### Which of the crystals of space group Cmce has the wanted mean nearest-neighbour distance

Which of these 12 crystals of space group Cmce has a mean nearest-neighbour distance of 2.464 Å, within 0.030 Å? The mean nearest-neighbour distance is calculated with LDA in CP2K 2026.2, one candidate at a time.

For every candidate, the mean atomic mass is known in advance. Here it is:

```
candidate  mean atomic mass (u)
LaSO                       62.3
ZrTe2                     115.5
As                         74.9
CoGe2                      68.1
InAg3O2                    78.4
InCu3O2                    56.2
P                          31.0
In                        114.8
SnO                        67.4
Bi                        209.0
Ga                         69.7
La2Ni3                     90.8
```

The choice here is guided by earlier results for crystals of space group Cmce, where a higher mean atomic mass has mostly come with a larger mean nearest-neighbour distance. First up is InCu3O2, with a result of 1.918 Å. To bring the value up, a crystal with a higher mean atomic mass is needed. ZrTe2, with a mean atomic mass of 115.5 u, gives 2.865 Å. A straight line through the last two results puts the target at a mean atomic mass of about 90.4 u. Of the candidates left, La2Ni3 comes nearest, at 90.8 u, and gives 2.620 Å. A linear estimate from the last two results points to a mean atomic mass of about 75.1 u. As, at 74.9 u, is the nearest of those left, and its result is 2.471 Å. So this is the crystal in question, and the search stops after four runs.